Biaxial strain in the (0001) plane as a route to a target density in LaLuY2O6 (P3m1)

The biaxial strain in the (0001) plane is varied until the density of LaLuY2O6 (P3m1) comes to 7.04 g/cm³, within 0.01 g/cm³. The runs use PBE in Quantum ESPRESSO 7.5. Only -2.25, -1.5, -0.75 and 0 % are possible as settings for the runs.

The first run, at 0 %, gives 6.91 g/cm³. So far the result is too low. It is known that stretching a crystal usually lowers its density. This points to -0.75 % as the next setting, which gives 6.95 g/cm³. A linear estimate from the last two runs points to about -2.44 %. The closest setting on offer is -2.25 %. It gives 7.04 g/cm³. This is within the tolerance. The search is complete.

For reference, the runs described so far are listed below in their original order.

<table>
<tr><th>strain (%)</th><th>density (g/cm³)</th></tr>
<tr><td>0</td><td>6.91</td></tr>
<tr><td>-0.75</td><td>6.95</td></tr>
<tr><td>-2.25</td><td>7.04</td></tr>
</table>